Locating a target mean nearest-neighbour distance among crystals of space group R3m

The search concerns 15 crystals of space group R3m, of which one with a mean nearest-neighbour distance of 1.942 Å (within 0.030 Å) is wanted. Each mean nearest-neighbour distance is calculated separately with PET-OMAD-S in UPET.

The table below gives the mean atomic mass, which is known beforehand for each candidate.

| candidate | mean atomic mass (u) |
|---|---|
| Mg4Si3SnN8 | 26 |
| MgScGaO4 | 29 |
| YSc4In2N7 | 43 |
| ZrTaC2 | 74 |
| WMoN | 98 |
| MgHgSe2 | 96 |
| Ta3W2Si2C3 | 100 |
| AlTlAsP | 84 |
| RbBrO3 | 43 |
| InBAsP | 58 |
| AlGa3InAs5 | 73 |
| Mg3BeHg3S7 | 65 |
| Be4CdS5 | 31 |
| Ge2SnPb | 118 |
| AlGa4As4N | 62 |

Among crystals of space group R3m, a larger mean nearest-neighbour distance is mostly seen where the mean atomic mass is higher, according to earlier results. This guides the selection. The first candidate is WMoN, for which a mean nearest-neighbour distance of 2.142 Å is obtained. Since the target has been exceeded, ZrTaC2 is chosen for its lower mean atomic mass of 74 u, and it gives 2.078 Å. Too high a value is obtained, so the search moves to a lower mean atomic mass. For InBAsP, with 58 u, the result is 2.155 Å. Against the rule of thumb, the result for InBAsP lies further from the target, so other factors besides the mean atomic mass must play a role. The search continues. Since the target has been exceeded, MgScGaO4 is chosen for its lower mean atomic mass of 29 u, and it gives 1.972 Å. The crystal sought is thus found after four runs.